### Searching over the pressure for a wanted Fermi velocity in AgRu (Cmmm)

We look for the pressure that brings the Fermi velocity of AgRu (Cmmm) to 3.482 ×10⁵ m/s (tolerance 0.005 ×10⁵ m/s), calculating with AM05 in SIESTA. Relaxation of the structures was done separately, with PBEsol. Calculations can be done at 0, 3, 6 and 9 GPa and at no other setting.

The search begins at 0 GPa, with a result of 3.443 ×10⁵ m/s.

Too low on the first run, at the edge of the range. Only one direction is left to search. With 3 GPa, the result is 3.479 ×10⁵ m/s.

Close enough to the target of 3.482 ×10⁵ m/s. The search ends after two runs.